## Looking through crystals of two elements for a set value of band gap

We are looking for a crystal with a band gap of 1.135 eV, give or take 0.200 eV, among 15 crystals of two elements. Each candidate is calculated in turn with HSE06, using the unnamed plane-wave code. Before these calculations, all structures were relaxed with PBE.

Each candidate's mean atomic mass is already on hand and is given in the table below.

```json
[
  {"candidate": "TaN", "structure": "wurtzite", "mean atomic mass (u)": 97.5},
  {"candidate": "SiC11", "structure": "Cm", "mean atomic mass (u)": 13.4},
  {"candidate": "Fe4O5", "structure": "Cmcm", "mean atomic mass (u)": 33.7},
  {"candidate": "ZrC", "structure": "R3m", "mean atomic mass (u)": 51.6},
  {"candidate": "NiSe", "structure": "NiAs type", "mean atomic mass (u)": 68.8},
  {"candidate": "CdTe", "structure": "NiAs type", "mean atomic mass (u)": 120.0},
  {"candidate": "YbO", "structure": "rock salt", "mean atomic mass (u)": 94.5},
  {"candidate": "GaP", "structure": "wurtzite", "mean atomic mass (u)": 50.3},
  {"candidate": "NbO2", "structure": "rutile", "mean atomic mass (u)": 41.6},
  {"candidate": "LaF3", "structure": "P6_3/mmc", "mean atomic mass (u)": 49.0},
  {"candidate": "GeF2", "structure": "P4_12_12", "mean atomic mass (u)": 36.9},
  {"candidate": "In2S3", "structure": "Imm2", "mean atomic mass (u)": 65.2},
  {"candidate": "SiGe11", "structure": "Cm", "mean atomic mass (u)": 68.9},
  {"candidate": "BAs", "structure": "zinc blende", "mean atomic mass (u)": 42.9},
  {"candidate": "WN", "structure": "wurtzite", "mean atomic mass (u)": 98.9}
]
```

Earlier results for crystals of two elements show that those with a higher mean atomic mass mostly have a smaller band gap, which guides the choice here.

The first candidate is BAs, and its band gap comes out as 1.858 eV.

Since that is too high, ZrC is run next for its higher mean atomic mass (51.6 u). It gives 1.274 eV.

This crystal is the one sought, and the search ends.